## Screening films that contain magnesium for a target surface energy

Among 13 films that contain magnesium, one with a surface energy within 0.1 J/m² of 1.0 J/m² is sought. Calculations are performed with PBE in the unnamed code for a single candidate at a time. Earlier calculations provide the mean nearest-neighbour distance for every candidate, as given in the following table.

| candidate | crystal structure | film | mean nearest-neighbour distance (Å) |
|---|---|---|---|
| Mg4TeSe3(11-20) | R3m | 4.3 Å | 2.5411 |
| Mg3ZnO4(11-20) | R-3m | 6.0 Å | 2.0057 |
| MgBe3O4(11-20) | P3m1 | 5.7 Å | 1.6171 |
| MgGeO3(001) | C2/m | 22.9 Å | 1.8148 |
| MgIn5(10-10) | P-62m | 5.0 Å | 3.1419 |
| Na4MgTe2Cl2(100) | I4/mmm | 5.9 Å | 2.7705 |
| Mg4Te3Se(11-20) | P3m1 | 11.3 Å | 2.6889 |
| Mg2ZnO3(001) | Immm | 9.1 Å | 2.0469 |
| MgHgS2(110) | P4/mmm | 13.6 Å | 2.6514 |
| MgZn3O4(11-20) | R-3m | 6.1 Å | 2.0068 |
| Mg3Zn2O5(010) | Immm | 6.4 Å | 2.1212 |
| Mg2CdO3(10-10) | P-3m1 | 10.8 Å | 2.0432 |
| Li2Mg(100) | Cmcm | 12.2 Å | 2.8669 |

For films that contain magnesium, earlier results indicate that the surface energy is mostly lower where the mean nearest-neighbour distance is larger. This trend is used to choose the next candidate.

1. The first candidate is Mg2ZnO3(001), with a calculated surface energy of 2.0 J/m².
2. Since the result is too high, the search moves to a larger mean nearest-neighbour distance. The candidate Na4MgTe2Cl2(100), whose mean nearest-neighbour distance is 2.7705 Å, gives 0.1 J/m².
3. A linear estimate from the last two results places the target near a mean nearest-neighbour distance of 2.4277 Å. The nearest remaining candidate is Mg4TeSe3(11-20), with 2.5411 Å, which yields 0.3 J/m².
4. The value is below the target. A smaller mean nearest-neighbour distance is therefore sought, and Mg3Zn2O5(010) (2.1212 Å) is calculated next, giving 0.8 J/m².

The screening stops here without a result. Taken together, the computed values and the selection rule indicate a mean nearest-neighbour distance between 2.0469 Å and 2.1212 Å for the wanted crystal, and none of the candidates still untried lies in that range. The value closest to the target of 1.0 J/m² was 0.8 J/m², obtained for Mg3Zn2O5(010).